The target is an ionisation energy of 3.43 eV, within 0.20 eV. There are 13 films with (100) faces to choose from. Candidates are calculated one by one, using SCAN in VASP. These calculations used fixed structures. They had been relaxed earlier with PBE. For each candidate, the band gap has already been calculated. The values are collected below.

```
candidate          crystal structure                     film  band gap (eV)
Al2Ga3Sb2As3(100)              I-4m2                    4.2 Å          1.149
SiGe2(100)                     I-4m2          8.0 Å, H-capped          1.442
Ga3InO6(100)                       –  12 Å, In at the surface          2.459
Ga2O3(100)                         –  12 Å, Ga at the surface          2.513
SnPbSe2(100)                  P4/nmm                    8.7 Å          1.000
TiSnO4(100)                     Cmmm                   10.0 Å          1.335
Al2O3(100)                      C2/m                   17.4 Å          4.947
HfO2(100)                   P4_2/mnm                   12.1 Å          4.323
GeSnO4(100)                   Pmn2_1                    9.3 Å          0.727
YAl3N4(100)                     C2/m                   19.8 Å          1.393
LiBeAs(100)                   P4/nmm                    5.6 Å          0.739
GaPSe4(100)                      I-4                   12.0 Å          1.597
Li2AgSb(100)                    Cmcm                    8.1 Å          0.566
```

For films with (100) faces, earlier results link two properties. When the band gap is larger, the ionisation energy is mostly higher. The search follows this trend. The first candidate is TiSnO4(100). Its ionisation energy comes out at 7.85 eV. This lies above the target. A smaller band gap should help. Li2AgSb(100) is taken next, with a band gap of 0.566 eV. The result is 3.51 eV. Li2AgSb(100) gives 3.51 eV. This meets the target of 3.43 eV. The search took two runs.